What share of N replaced by C brings the density of states near the Fermi level of HfWN2 (P-6m2) to 0.55 states/eV per atom, within 0.02 states/eV per atom? This was settled by calculations with LDA, using the unnamed plane-wave code. No runs can be made at settings other than 0, 33.3, 50, 83.3 and 100 %.

A value of 0.37 states/eV per atom was obtained from the first run, at 50 %. Too low a value was obtained, and one run does not show which way to go. A second run at 33.3 % gave 0.32 states/eV per atom. Since the value moved away from the target, a run on the other side at 83.3 % followed and gave 0.49 states/eV per atom.

The last step went the right way but not far enough, so 100 %, further on, was run next. It gave 0.56 states/eV per atom. With this result the target of 0.55 states/eV per atom is reached within the tolerance, and the search was ended after four runs. From interpolation between the runs, about 97.6 % would be needed for exactly 0.55 states/eV per atom.

Below, each of the runs is listed in the order in which it was done.

```
share replaced (%)  DOS within 0.4 eV of the Fermi level (states/eV per atom)
50                                                                       0.37
33.3                                                                     0.32
83.3                                                                     0.49
100                                                                      0.56
```